The task: find the biaxial strain in the (0001) plane at which the density of WS2 (P6_3/mmc) comes to 7.913 g/cm³, within 0.010 g/cm³. The runs use LDA in ABINIT. The choice of settings is fixed. Calculations can be done at -0.75, 0, +0.75 and +1.5 %, and at no other values.

First try: 0 %. This gives 8.009 g/cm³.

We know that stretching a crystal usually lowers its density. The current value is too high. This points to +0.75 % as the next setting. The result is 7.912 g/cm³.

This is within the tolerance. The search ends.

Interpolating between the runs, the value would be exactly 7.913 g/cm³ near +0.742 %.